## Dependence of the shortest interatomic distance of InSb (zinc blende) on uniaxial strain along y

A search was made for the uniaxial strain along y that brought the shortest interatomic distance of InSb (zinc blende) to 2.838 Å, within 0.002 Å, using calculations with r2SCAN in the unnamed plane-wave code. Runs were possible only at the following settings: -2.13, 0, +1.1 and +1.76 %.

At +1.1 %, the initial calculation yielded 2.849 Å. The current value was too high, and because stretching a crystal usually moves its atoms apart, the search turned to the side this implied. At -2.13 % the result was 2.819 Å.

The last two results, joined by a straight line, pointed to roughly -0.08 %. Since 0 % was the nearest available setting, the run was made there, giving 2.839 Å. This value satisfied the tolerance set for the target, and the search finished after three runs in total.